The goal is a band gap of 1.5 eV, within 0.2 eV. We test 14 crystals of three elements one by one, using GLLB-SC in GPAW. The crystal structures were relaxed with r2SCAN beforehand. The mean atomic mass is known for every candidate. It is listed below.

```
candidate,mean atomic mass (u)
MgCd2S3 (Cmc2_1),57.6
Sn4Se3S5 (R3m),72.7
ZrTiO4 (Pmmm),33.8
Ba2SnO4 (I4/mmm),65.3
ZnPbS2 (P3m1),84.2
ZnCd5Se6 (P3m1),91.8
MgPbS2 (P3m1),73.9
NaIO4 (I4_1/a),35.6
K3AuO (Pm-3m),66.1
Hf3Si3N8 (Imm2),52.3
ZnSiP2 (I-42d),38.9
InAgS2 (P-4m2),71.7
BaClF (P4/nmm),63.9
Si2SnC3 (P6_3mc),35.2
```

In earlier results for crystals of three elements, a smaller band gap mostly comes with a higher mean atomic mass. Candidates are chosen with this in mind.

1. First, MgCd2S3: the band gap is 3.4 eV.
2. Too high, so a crystal with a higher mean atomic mass is tried: MgPbS2, at 73.9 u, which gives 2.6 eV.
3. Since the value is too high, we try ZnPbS2. Its mean atomic mass of 84.2 u is higher. The result is 1.9 eV.
4. By a straight line through the last two points, the target lies near a mean atomic mass of 90.1 u. We take ZnCd5Se6, with 91.8 u, and obtain 1.4 eV.

This crystal is the one sought, and the search stops.